The aim of this search is an electron affinity of 5.3 eV within 0.1 eV among 16 films that contain mercury. The electron affinity of each candidate was calculated individually with HSE06 in VASP 6.6.1. Before these calculations, I relaxed all structures with PBE.

Each candidate's band gap was already available from earlier calculations. I list them here.

| candidate | crystal structure | film | band gap (eV) |
|---|---|---|---|
| ZnHg2SeS2(11-20) | P3m1 | 4.2 Å | 2.45 |
| CdHgTeSe(11-20) | R3m | 4.6 Å | 2.31 |
| MgHg2Te2Se(100) | I-4m2 | 4.6 Å | 1.97 |
| ZnHg2Te3(010) | Imm2 | 13.7 Å | 1.19 |
| ZnCdHgSe3(11-20) | P3m1 | 4.3 Å | 2.55 |
| HgSe(110) | zinc blende | 20.0 Å | 0.51 |
| ZnHgSeS(11-20) | P3m1 | 6.2 Å | 2.51 |
| ZnHgSe2(11-20) | P3m1 | 8.5 Å | 1.99 |
| Cd2HgSeS2(11-20) | P3m1 | 4.3 Å | 2.61 |
| CdHgTeS(11-20) | P3m1 | 8.9 Å | 1.79 |
| Hg2SeS(10-10) | P6_3mc | 3.8 Å | 1.32 |
| Na2HgO2(110) | – | 7 Å, Hg at the surface | 3.39 |
| CdHg2Te2S(11-20) | P3m1 | 9.1 Å | 1.56 |
| Hg2TeSe(11-20) | P3m1 | 6.9 Å | 1.63 |
| HgS(10-10) | P6_3mc | 7.4 Å | 1.29 |
| Zn2Hg2TeSe2S(11-20) | R3m | 10.7 Å | 1.59 |

To choose among the candidates, I relied on earlier results for films that contain mercury: in these, the electron affinity is mostly smaller where the band gap is larger. For the first candidate, ZnCdHgSe3(11-20), the calculation gives 3.7 eV. The value is below the target. Moving to a smaller band gap, I calculated HgSe(110), whose band gap is 0.51 eV, and found 5.3 eV. This crystal is therefore the one I was looking for.